Finding the biaxial strain in the (001) plane that gives Li4CoCuO4 (P2/m) a chosen in-plane stress

We ask at which biaxial strain in the (001) plane the in-plane stress of Li4CoCuO4 (P2/m) reaches 1.18 GPa, within 0.20 GPa, and answer with PBE calculations in VASP 6.6.1. Here the calculation accepts only a few settings, namely -1, -0.5, +0.5 and +1 %.

Our first setting is +1 %. It gives 2.22 GPa.

So far the result is too high. We know that more stretching needs more tensile stress. This points us to +0.5 %, and the run there gives 1.12 GPa.

The result matches 1.18 GPa within the tolerance, which ends the search.

For exactly 1.18 GPa, interpolation between the runs suggests about +0.527 %.